### Finding the pressure that sets the density of TiPbSO2 (Pmm2)

This search looks for the pressure at which the density of TiPbSO2 (Pmm2) comes to 7.306 g/cm³, within 0.040 g/cm³. Each run uses PBEsol in Quantum ESPRESSO 7.5. Only the values 0, 3, 6 and 9 GPa can be sampled in the calculations.

The starting point is 6 GPa. It gives 7.224 g/cm³.

The value so far is too low. We know that pressure raises the density. The next run therefore used 9 GPa. It gave 7.407 g/cm³. The search stops here with no result within the tolerance. The neighbouring settings 6 GPa and 9 GPa bracket the target of 7.306 g/cm³. The closer one is 6 GPa, at 7.224 g/cm³. A linear estimate between them puts the target at about 7.3 GPa.